### Search of crystals of space group P3m1 that contain arsenic for a given minimum direct gap

Search across 9 crystals of space group P3m1 that contain arsenic. Target minimum direct gap: 1.05 eV ± 0.08 eV. Each candidate is run with SCAN in GPAW. Earlier calculations supply volume per atom for all candidates, listed below.

\begin{tabular}{lr}
\hline
candidate & volume per atom (Å³) \\
\hline
CuAsS2 & 18.1 \\
GaAlAs2 & 22.8 \\
B2AsP & 12.6 \\
Ga2AsP & 21.6 \\
Al2SbAs & 25.9 \\
Al2AsP & 21.6 \\
Al3AsP2 & 21.2 \\
AlGa2AsP2 & 21.3 \\
In2AsP & 26.8 \\
\hline
\end{tabular}

Guide for the selection: in earlier results for crystals of space group P3m1 that contain arsenic, volumes per atom and minimum direct gaps mostly move in opposite directions. First candidate: Al2AsP. Minimum direct gap: 2.44 eV. This is too high, so a crystal with a larger volume per atom comes next: In2AsP, whose volume per atom is 26.8 Å³. It gives 0.43 eV. Linear estimate: volume per atom near 25.2 Å³. Al2SbAs, at 25.9 Å³, is nearest among those left and gives 0.74 eV. The result is below target, so GaAlAs2, with a smaller volume per atom of 22.8 Å³, is next. It gives 1.08 eV. This crystal is the one the search was looking for.